Among crystals of space group Fd-3m, a crystal with the wanted maximum zone-centre phonon frequency without LO shift

One candidate at a time, PBEsol calculations in the unnamed plane-wave code give the maximum zone-centre phonon frequency without LO shift of 13 crystals of space group Fd-3m, with the aim of reaching 459 cm⁻¹ within 20 cm⁻¹.

For each candidate, the bulk modulus is already known from earlier calculations and is given below.

| candidate | bulk modulus (GPa) |
|---|---|
| Al3Te4 | 52 |
| Sn2Sb2O7 | 168 |
| In3Te4 | 42 |
| Sn2As2O7 | 170 |
| La2Mn2O7 | 189 |
| NaIn | 26 |
| Si2Sb2O7 | 222 |
| Lu2Zr2O7 | 179 |
| Sr2NF | 62 |
| LiAl | 50 |
| Ni3N4 | 271 |
| Sc2Zr2O7 | 175 |
| LiGa | 48 |

For crystals of space group Fd-3m, earlier results indicate that the bulk modulus and the maximum zone-centre phonon frequency without LO shift tend to rise together: a higher bulk modulus mostly means a higher maximum zone-centre phonon frequency without LO shift. The choice of candidates follows this. NaIn is calculated first. Its maximum zone-centre phonon frequency without LO shift is 174 cm⁻¹. With the value too low, a candidate with a higher bulk modulus follows. Sn2As2O7, whose bulk modulus is 170 GPa, gives 742 cm⁻¹. The result is too high. Turning to a lower bulk modulus, the next candidate is Sr2NF (62 GPa), which gives 453 cm⁻¹. The crystal therefore meets the condition, and no further candidates need to be checked.